# Setting the strain normal to the plane of TiTa5C6 (C2/m) by way of the biaxial strain in the (001) plane

The question is at what biaxial strain in the (001) plane the strain normal to the plane of TiTa5C6 (C2/m) equals -1.290 %, give or take 0.200 %. Each run is an r2SCAN calculation in VASP 6.6.1. Calculations can be done at -3, -1.5, +1.5 and +3 % and at no other setting.

The first run, at +1.5 %, gives -0.954 %. The value so far is too high. Since a crystal that is stretched in a plane usually gets thinner across it, the next setting to try is +3 %. It gives -1.862 %. Between +1.5 % and +3 % there are no other settings, and the target of -1.290 % lies between their results. Neither result is within the tolerance, so no setting fits. The best we have is +1.5 %, giving -0.954 %. A linear estimate places the target near +2.1 %.